We look for the biaxial strain in the (001) plane that gives Ga3AsP2 (Cc) a volume per atom of 20.77 Å³, to within 0.05 Å³, using PET-OMat-S in UPET. The setup allows runs at -3, -2, -1 and 0 % and at no other settings.

The run at 0 % gives 21.78 Å³. The current value is too high. Because stretching a crystal usually gives it more volume, the search continues with -2 % and gets 21.10 Å³.

Drawing a straight line through the last two points puts the target near -3.0 %. At -3 %, the nearest option, we obtain 20.77 Å³. This is within the tolerance, so the search stops here.